This search looks for the biaxial strain in the (001) plane that gives GeO2 (rutile) a minimum direct gap of 1.59 eV ± 0.01 eV. The runs are made with PW91 in GPAW 26.7.0. All calculations start from structures relaxed with PBEsol. Results can be obtained at -1.5, -0.75, 0, +0.75 and +1.5 % only.

At 0 %, the first calculation gives 1.55 eV.
This is below the target. To learn which way to go, a second run is made at -0.75 %. It gives 1.62 eV.
Neither -0.75 % nor 0 % gives a result within the tolerance. They are neighbours, and 1.59 eV lies between their results. The nearest is -0.75 %, with 1.62 eV. A straight line between the two reaches the target at about -0.43 %.